For NbN (NiAs type), the biaxial strain in the (11-20) plane is sought at which the mean nearest-neighbour distance equals 2.196 Å, within 0.003 Å. Calculations with PBE, carried out in VASP, provide the answer. Calculations can be performed only at the following settings: -3, -2, -1 and 0 %.

At 0 %, the starting point, the result is 2.213 Å. The value obtained so far is too high. Since stretching a crystal usually moves its atoms apart, the next run is made at -1 %, which gives 2.195 Å.

This value lies within the tolerance, so no further runs are needed. An interpolation between the runs places the exact value of 2.196 Å at approximately -0.94 %.